# Among crystals of space group C2/m, one with the right minimum direct gap

The search covers 12 crystals of space group C2/m, looking for one with a minimum direct gap of 0.588 eV, within 0.040 eV. Each candidate is calculated separately with rVV10 in the unnamed plane-wave code. For each candidate, the table below gives its mean atomic mass, which is known beforehand.

```
candidate  mean atomic mass (u)
PtSnS4                       74
GeSnSb4S8                    67
FePS3                        37
AlB2N3                       15
SiP                          30
SnBiSbTe4                   137
SbSe2                        93
BiCl                        122
ZrPtS4                       69
TiGeTe6                     111
NiPS3                        37
BiSbS3                       85
```

The search is guided by earlier results for crystals of space group C2/m, in which a higher mean atomic mass usually came with a smaller minimum direct gap.

We begin with BiCl. Its minimum direct gap comes out as 0.215 eV. The result lies below the target. We move to a crystal with a lower mean atomic mass, SbSe2 (93 u), and get 0.576 eV. This is the crystal the search was looking for, found after two runs.